**The lattice parameter a of Nb4AsP3 (C2) as a function of share of Nb replaced by Hf**

The study seeks the share of Nb replaced by Hf at which Nb4AsP3 (C2) has a lattice parameter a of 4.776 Å, within 0.001 Å. We run PET-MAD-S 1.6 in UPET to find it. Runs are available at 0, 6.25, 12.5 and 25 % and at no other setting.

We start at 6.25 % and obtain 4.782 Å. The result is too high. One point does not fix the direction, so we test 0 %, which yields 4.776 Å. This is within the tolerance, so the search ends.